### Search over biaxial strain in its plane for a chosen band gap of InSe (single layer)

Using PBEsol in ABINIT 10.8.3, I searched for the biaxial strain in its plane at which InSe (single layer) has a band gap of 1.78 eV, to within 0.03 eV. The available runs cover -1.5, -0.75, 0, +0.75 and +1.5 % and nothing in between.

My first calculation is at +1.5 %. It gives 1.37 eV. My first run used a setting at one end of the available range, and the value came out too low. That left only the settings on one side. I ran +0.75 % next, and it gave 1.51 eV. A linear estimate gives about −0.70 %. The nearest available setting is −0.75 %, and there the value is 1.77 eV. This result meets the target within the tolerance, and three runs were enough.